The target is a mean nearest-neighbour distance of 2.611 Å for TaCo2Ir (P4/mmm), within 0.002 Å, and the setting to be found is the shear strain between [110] and [001]. All runs use PBE in the unnamed plane-wave code. The available settings are limited to 0, +1.12, +2.25 and +3.38 %, and no runs are possible between or beyond them.

A first run at 0 % gives 2.643 Å. The starting setting sat at the edge of what is available, and the value it produced is too high. That leaves only settings on one side. Running +2.25 % next gives 2.622 Å. Drawing a straight line through the last two results gives about +3.4 % for the target. The closest setting that can be run is +3.38 %. It gives 2.612 Å. That is within the accepted range of the target, so the search finishes here.